Target: a density of 7.882 g/cm³ ± 0.005 g/cm³ for Ni3P (I-4). Parameter varied: strain along [001] under uniaxial stress. Method: MACE-MPA-0, MACE. Calculations can be carried out at the following settings only: -2.4, -1.2, 0, +1.2 and +2.4 %.

Run 1, at 0 %, gives 7.834 g/cm³.

The current result is too low. It is known that stretching a crystal usually lowers its density, so the search moves to −1.2 %, where the value is 7.858 g/cm³.

The last two runs, joined by a straight line, place the target at about −2.4 %. At −2.4 %, the nearest setting available, the result is 7.880 g/cm³.

This meets the target of 7.882 g/cm³ within the tolerance, and the search stops here.